Target lattice parameter a of TiW7 (Cmmm): scan over share of W replaced by Ta

We searched for the share of W replaced by Ta that brought the lattice parameter a of TiW7 (Cmmm) to 3.1666 Å, within 0.0005 Å, using EAM calculations in LAMMPS 22 Jul 2025. Calculations were possible only at 0, 3.57, 7.14 and 14.29 %, so the search was restricted to these settings.

At 14.29 %, the first calculation gave 3.1728 Å. The first result, obtained at the end of the available range, was too high. Only one direction was left to search, and 3.57 % was tried next. It gave 3.1665 Å. The value fell within the tolerance around the target of 3.1666 Å, which ended the search. By interpolating between the runs, we estimated that exactly 3.1666 Å lay at about 3.74 %.